# Searching among point defects in crystals that contain nitrogen for a given maximum gap near the Fermi level

Among 10 point defects in crystals that contain nitrogen, the aim is to find one whose maximum gap near the Fermi level is 4.6 eV, within 0.1 eV. Each candidate is calculated in turn with PBEsol using Quantum ESPRESSO 7.5.

Earlier calculations give the distance to the site's neighbours of each candidate, as listed below.

| candidate | crystal structure | defect | mean distance to neighbours (Å) |
|---|---|---|---|
| Ga2InN3 | P6_3mc | Sn-doped, cell of 36 atoms | 2.1177 |
| NaPN2 | I-42d | Si-doped, cell of 32 atoms | 1.7230 |
| AlB2N3 | P3m1 | 6.25% Si | 1.7518 |
| AlN | wurtzite | O-doped, cell of 36 atoms | 1.9457 |
| GaAlN2 | P3m1 | 25% Zn | 1.9958 |
| BaSrBrN | R3m | C-doped, cell of 28 atoms | 2.7759 |
| Sc5AlN6 | P2/m | O-doped, cell of 24 atoms | 2.2410 |
| Ge3N4 | I-43d | Sb-doped, cell of 28 atoms | 2.0743 |
| Hf2SN2 | P6_3/mmc | As-doped, cell of 30 atoms | 2.9823 |
| Sc3InN4 | I4/mmm | Ti-doped, cell of 32 atoms | 2.1472 |

Among point defects in crystals that contain nitrogen, a larger distance to the site's neighbours has mostly gone with a smaller maximum gap near the Fermi level in earlier results, and the search uses this as a guide.

The calculation for Ti-doped Sc3InN4, the first candidate, gives 0.4 eV. The result is below the target. The next candidate, Si-doped NaPN2, has a smaller distance to the site's neighbours of 1.7230 Å and gives 4.6 eV. This is the crystal the search was looking for, found after two runs.